Effective hole mass of WSeS (P-6m2) as a function of biaxial strain in the (0001) plane

For WSeS (P-6m2), which biaxial strain in the (0001) plane gives an effective hole mass of 0.719 mₑ? Within 0.005 mₑ is close enough. Calculations with r2SCAN+D3(BJ) in GPAW will tell. The available settings are -1, -0.5, 0, +0.5 and +1 %. No others can be run.

Run one, at 0 %, returns 0.705 mₑ. This falls short of the target. One result alone does not show the direction, so the next run is at -1 %. It returns 0.752 mₑ. On a straight line through the last two results, the target lies at about -0.30 %. At -0.5 %, the nearest available setting, we get 0.728 mₑ. Here no setting is good enough. The target, 0.719 mₑ, lies between the results for -0.5 % and 0 %, which are neighbours. Both are outside the tolerance. Of the two, -0.5 % comes closest with 0.728 mₑ. Interpolating linearly, the target would be reached at about -0.30 %.

The following table gathers the runs just described. The order is that in which they were made.

| strain (%) | hole mass (mₑ) |
|---|---|
| 0 | 0.705 |
| -1 | 0.752 |
| -0.5 | 0.728 |